The aim is to find the biaxial strain in the (10-10) plane at which Zn5CdSeS5 (P3m1) has a mean nearest-neighbour distance of 2.391 Å, within 0.002 Å. Method: PET-OMat-S in UPET 0.3.1. The available settings are -1.6, -0.8, 0, +0.8 and +1.6 %, and no others can be run.

Starting at 0 % gives 2.382 Å. +1.6 % comes next, because stretching a crystal usually moves its atoms apart and the value so far is too low. It gives 2.399 Å. The last two results, joined by a straight line, hit the target at about +0.85 %. A run at +0.8 %, the nearest setting, gives 2.390 Å. This is within the tolerance of the target, so the search ends.

All runs described above are collected here in the order of execution.

| strain (%) | mean nearest-neighbour distance (Å) |
|---|---|
| 0 | 2.382 |
| 1.6 | 2.399 |
| 0.8 | 2.390 |